## A search over strain along [001] under uniaxial stress for a given volume per atom in LaTaO4 (P2/c)

The aim here is a volume per atom of 13.572 Å³ for LaTaO4 (P2/c), accurate to 0.004 Å³, and the setting to vary is the strain along [001] under uniaxial stress. All runs use PBEsol in the unnamed plane-wave code. The calculations are limited to a fixed set of settings, namely -1, -0.5, 0, +0.5 and +1 %, and no values in between are available.

We begin at 0 % and obtain 13.550 Å³.
The value so far is too low. Since stretching a crystal usually gives it more volume, the next setting should lie on the side this indicates, and so we take +1 %, which gives 13.592 Å³.
From a linear estimate based on the last two runs, the target should lie near +0.52 %. The run at +0.5 %, as close as the settings allow, gives 13.571 Å³.
That meets the tolerance, and we can stop after three runs.